Effective hole mass of crystals of four elements: search for a set value

Of 10 crystals of four elements, one with an effective hole mass of 1.159 mₑ, within 0.060 mₑ, is sought. Each candidate is calculated in turn with mBJ in VASP. All structures were first relaxed with r2SCAN.

For each candidate, the band gap is already available from earlier calculations:

| candidate | structure | band gap (eV) |
|---|---|---|
| CsKGe2I6 | R3m | 1.3 |
| ScAl2BiO6 | P-3m1 | 3.2 |
| BaSr2Ti3O9 | P-3m1 | 2.8 |
| Ti3SnPb2O9 | P4/mmm | 1.7 |
| ScGa2In3N6 | C2/m | 2.1 |
| MgZn6CdO8 | Cm | 2.6 |
| Y2TaNbO8 | P2 | 4.3 |
| Zn4TeSeS2 | Pm | 2.1 |
| ZrSnPb2O6 | Cm | 3.5 |
| Si2SnPbO8 | Imm2 | 2.8 |

Trend for crystals of four elements from earlier results: larger band gap, mostly larger effective hole mass. The candidates are chosen accordingly.

For BaSr2Ti3O9, the first candidate, the effective hole mass is 1.361 mₑ. The result exceeds the target. Next: MgZn6CdO8, whose band gap is smaller (2.6 eV). Result: 1.175 mₑ. The result matches the target 1.159 mₑ, so this is the crystal looked for. The search stops after two runs.